At which biaxial strain in the (110) plane does the in-plane stress of Ta5Si3 (I4/mcm) reach 2.181 GPa, within 0.400 GPa? We answer this with r2SCAN calculations in GPAW 26.7.0. Only the settings -1, -0.5, +0.5 and +1 % can be used.

The search begins at −0.5 %, which gives −2.260 GPa. The value so far is too low. Since more stretching needs more tensile stress, the next setting is +1 %. It gives 4.204 GPa. A linear estimate from the last two runs puts the target near +0.53 %. We run at +0.5 %, the closest setting, and get 2.148 GPa. This is within the tolerance, so the search ends.